Which of 9 crystals that contain fluorine has a longitudinal speed of sound of 2.27 km/s, within 0.10 km/s? To find out, I calculated the longitudinal speed of sound for one candidate at a time. I used PET-MAD-S 1.6 in UPET. The next table shows one value per candidate. It is the volume per atom, taken from earlier calculations.

| candidate | volume per atom (Å³) |
|---|---|
| CsCdIF2 (Pmmm) | 26.57 |
| CsReN2F2 (C2/c) | 19.44 |
| CuGePF (P4/mmm) | 14.86 |
| Cs2InAgClF5 (I4mm) | 20.76 |
| Al2InF9 (P-3m1) | 13.50 |
| K2Na3F5 (I4/mmm) | 15.23 |
| ZrIn2F6 (C2/m) | 19.41 |
| CaHgF4 (P4/nmm) | 13.88 |
| SnPbF4 (P4/mmm) | 16.85 |

We use a trend to guide the search. For crystals that contain fluorine, earlier results link a larger volume per atom to a lower longitudinal speed of sound in most cases.

The search begins with CaHgF4. Its longitudinal speed of sound is 4.59 km/s. The last result is above the target. So I looked for a larger volume per atom. ZrIn2F6 has a volume per atom of 19.41 Å³ and gives 2.33 km/s. The target of 2.27 km/s is met within the tolerance. The search over crystals took two runs.